## Setting the Fermi velocity of Ta (bcc) by biaxial strain in the (001) plane

We want the biaxial strain in the (001) plane at which Ta (bcc) has a Fermi velocity of 5.628 ×10⁵ m/s, give or take 0.010 ×10⁵ m/s. I used PBE in GPAW 26.7.0 to find it. The runs are limited to -2, -1, 0, +1 and +2 %.

The first run, at 0 %, gives 5.865 ×10⁵ m/s. That lies above the target. A second run at +2 % was needed to find the direction. It gives 5.629 ×10⁵ m/s. That is close enough to the target of 5.628 ×10⁵ m/s, and I stopped there.